## The band gap of AlBAsN (R3m) as a function of strain along [0001] under uniaxial stress

The study seeks the strain along [0001] under uniaxial stress at which AlBAsN (R3m) has a band gap of 0.37 eV, within 0.01 eV. We run PBE+rVV10L in VASP 6.6.1 to find it. Runs are available at -3, -2, -1 and 0 % and at no other setting.

A first calculation at −3 % gives 0.42 eV. The opening run at the edge of the range returns a value above the target. That leaves settings on one side only, and −2 % comes next, with a result of 0.37 eV. The result lies within the tolerance, which ends the search after two runs.